Using PET-OMat-S+D3(BJ) in UPET 0.3.1, we will search for the biaxial strain in the (001) plane at which the density of TiZnO3 (Pna2_1) comes to 5.19 g/cm³, allowing a deviation of 0.01 g/cm³. You cannot pick any value you like here. Runs are possible at -1.5, 0, +1.5 and +3 %, and at no other settings.

At 0 %, the first run comes out at 5.29 g/cm³. So far the value is too high. Since stretching a crystal usually lowers its density, the next setting should lie on the side this points to, so we try +3 %. It gives 5.10 g/cm³. A straight line through the last two runs reaches the target at about +1.6 %. The nearest available setting is +1.5 %, which gives 5.20 g/cm³. Since this lies within the tolerance, no further runs are needed.